We look for the strain along [001] under uniaxial stress at which the uniaxial stress of Mg2SiGeO6 (Cc) equals 2.5 GPa, allowing a tolerance of 0.5 GPa. The answer comes from calculations with PBEsol in VASP 6.6.1. Calculations are available only at the following settings: -2.4, -1.2, +1.2 and +2.4 %.

At +2.4 %, the starting point, the result is 4.6 GPa. Because more stretching needs more tensile stress, a result that is too high tells us which side to search on. The next run uses +1.2 % and gives 2.4 GPa. This is close enough to 2.5 GPa to stop, after two runs in total. Between the calculated points, an interpolation places exactly 2.5 GPa at roughly +1.25 %.